Among 12 crystals of space group R3m, one with a band gap of 0.928 eV to within 0.040 eV was sought. Candidates were calculated one at a time with PBE in Quantum ESPRESSO.

From earlier calculations, the formation energy is already known for every candidate. These values are collected below.

```
candidate,formation energy (eV/atom)
Zn3CdSe4,-0.68
MgCd4Se5,-0.74
Ga5Bi2Sb3,-0.09
Zn4TeSeS2,-0.65
HfAgS2,-0.92
Al2CS,-0.48
SiSn2Pb,0.24
InAu2BiSb2,-0.05
Li2Zn2AsP,-0.54
GaIn7Sb7As,-0.12
Hf2NiPtSn2,-0.79
SrCaBr3Cl,-2.22
```

In earlier results for crystals of space group R3m, a higher formation energy usually came with a smaller band gap. Candidates were selected with this in mind. Calculation starts with SrCaBr3Cl, which gives 4.301 eV. The value lies above the target. The search therefore moves to Al2CS, whose formation energy of -0.48 eV/atom is higher, and obtains 0.905 eV. Because this result lies within the tolerance, this crystal is the one sought, identified after two runs.